**Matching a target minimum direct gap within a set of crystals that contain aluminium**

We calculate the minimum direct gap of 13 crystals that contain aluminium one by one with r2SCAN in VASP until one reaches 1.043 eV within 0.100 eV. The crystal structures come from an earlier relaxation with PBEsol. The mean atomic mass of each candidate is already known and appears in the following table.

| candidate | structure | mean atomic mass (u) |
|---|---|---|
| AlInBN3 | P2_1 | 32.44 |
| YAl2InN4 | Cm | 39.21 |
| TaAlO4 | Cmc2_1 | 45.32 |
| NbAlO4 | P2_1 | 30.65 |
| Sc2AlBiO6 | R3 | 42.19 |
| AlGa2InP4 | Cm | 50.64 |
| GaAlP2 | R3m | 39.66 |
| Al5In3Sb4As2P2 | Cm | 73.64 |
| BaTiAl2O6 | P4/mmm | 33.52 |
| Al2SbP | P-4m2 | 51.67 |
| Sc2AlGaO6 | P-6m2 | 28.26 |
| Al2In2SbP3 | Amm2 | 62.29 |
| CdAl2O4 | spinel | 32.91 |

Earlier results for crystals that contain aluminium show that those with a higher mean atomic mass mostly have a smaller minimum direct gap. This guides the choice of candidates. The first candidate is TaAlO4, and its minimum direct gap comes out as 3.644 eV. Since the result is too high, the next candidate has a higher mean atomic mass. We choose Al5In3Sb4As2P2 (73.64 u) and obtain 0.882 eV. The result is too low. A lower mean atomic mass points to Al2In2SbP3, with 62.29 u, and the calculation gives 0.418 eV. For Al2In2SbP3, the result departs from the target despite the rule of thumb. The mean atomic mass alone does not determine the outcome. We continue with Al2SbP, whose mean atomic mass is lower at 51.67 u, because the last result is too low. This yields 0.943 eV. This crystal meets the target of 1.043 eV, and the search stops.